Search over pressure for the wanted lattice parameter a of GeSe (rock salt)

We want the pressure at which the lattice parameter a of GeSe (rock salt) comes to 5.673 Å, give or take 0.008 Å, and we are finding it with PW91 in VASP 6.6.1. Only 0, 1.5, 3, 4.5 and 6 GPa are open to us as settings for the runs.

We started at 3 GPa and got 5.582 Å. Our current value is too low, and pressure usually shortens the lattice parameters. That tells us which side to search, so the next setting was 1.5 GPa, giving 5.622 Å. From the last two points, a straight line hits the target at roughly -0.4 GPa. The closest setting on offer is 0 GPa, with a result of 5.669 Å. This is close enough to the target of 5.673 Å, and we stop after three runs.

The table below lists every run described above, in the order in which it was done.

| pressure (GPa) | a (Å) |
|---|---|
| 3 | 5.582 |
| 1.5 | 5.622 |
| 0 | 5.669 |